# Which of the crystals that contain gallium has the minimum direct gap we want

Among 14 crystals that contain gallium, which one has a minimum direct gap of 2.353 eV, within 0.100 eV? We calculate the minimum direct gap one candidate at a time with TASK in VASP. All crystal structures had been relaxed with r2SCAN before these calculations were run. Here is the mean atomic mass for each candidate, known before we start:

| candidate | structure | mean atomic mass (u) |
|---|---|---|
| Sc2GaIn2N5 | R3m | 45.9 |
| AlGa4In3P8 | Pm | 56.1 |
| AlGa3Sb3P | Pmm2 | 79.1 |
| Al2GaSbAs2 | P3m1 | 65.9 |
| GaIn2SbAs2 | I-4m2 | 95.2 |
| V2GaBiO8 | P-1 | 42.4 |
| ScGa5N6 | P-4m2 | 39.8 |
| GaP | wurtzite | 50.3 |
| AlGa4N5 | I-4m2 | 37.6 |
| GaB2As3 | P3m1 | 52.7 |
| GaInAsP | Pmm2 | 72.6 |
| GaAlN2 | I-42d | 31.2 |
| AlGa2In2As5 | I-4m2 | 77.1 |
| Ga2InAs3 | Imm2 | 79.8 |

Earlier results for crystals that contain gallium show that a higher mean atomic mass mostly goes with a smaller minimum direct gap, and we use that to pick the next candidate. The first candidate is ScGa5N6, with a minimum direct gap of 2.965 eV. The value lies above the target. A crystal with a higher mean atomic mass should help, so GaP (50.3 u) is next, giving 2.272 eV. So this is the crystal we were looking for.